Which of the crystals of space group R3m has the band gap we are after?

Using PBE+D3(BJ) in Quantum ESPRESSO, we look for a crystal with a band gap of 1.59 eV, within 0.10 eV, among 15 crystals of space group R3m. The candidates are calculated one by one.

For each candidate, the formation energy is known from earlier calculations, as shown in the table.

| candidate | formation energy (eV/atom) |
|---|---|
| Al2B2SbN3 | -0.4880 |
| BiSb3S6 | -0.3740 |
| InSb3Te6 | -0.1559 |
| Bi2Sb2Te2Se3S | -0.2531 |
| LiPO3 | -1.9886 |
| GaAsTeSe2 | -0.1734 |
| Hg2BiBr | -0.0955 |
| GePbAs2 | 0.1635 |
| ZnSiGe2Te2 | 0.0481 |
| SnPbP2 | 0.1212 |
| BiSbAsN | 0.3969 |
| LiNO3 | -0.9314 |
| GaS | -0.7342 |
| Bi2TeSeS | -0.3873 |
| BeGeS3 | -0.5612 |

For crystals of space group R3m, a higher formation energy mostly goes with a smaller band gap, according to earlier results. This helps us decide which candidate to try.

1. Our first run is for GePbAs2, which gives 0.00 eV.
2. We need a higher result, which points to a lower formation energy. GaS, with -0.7342 eV/atom, gives 1.52 eV.

That is close enough to the target of 1.59 eV, so the search ends with this crystal after two runs.